For ZrS2 (CdI2 type), the share of S replaced by Se is sought at which the lattice parameter a amounts to 3.83 Å, with a tolerance of 0.01 Å. Calculations with rVV10 in the unnamed plane-wave code serve to find it. The settings open to calculation are restricted to 0, 16.7, 50, 83.3 and 100 %.

A first calculation is made at 0 %, giving 3.70 Å. A value that is too low was obtained in the first run, which used the end point of the range of settings. The remaining settings all lie on one side of it, and 16.7 % is taken next. It gives 3.72 Å. The target has been approached but not reached, and the next run is accordingly made further on, at 50 %. The result is 3.76 Å. Although the value moved towards the target, it did not reach it. The setting is therefore taken further, to 83.3 %, which gives 3.80 Å. The last step went in the right direction but not far enough, so the next run is made at 100 %. It gives 3.82 Å. With 3.82 Å at 100 %, the target is met, and no further runs are needed.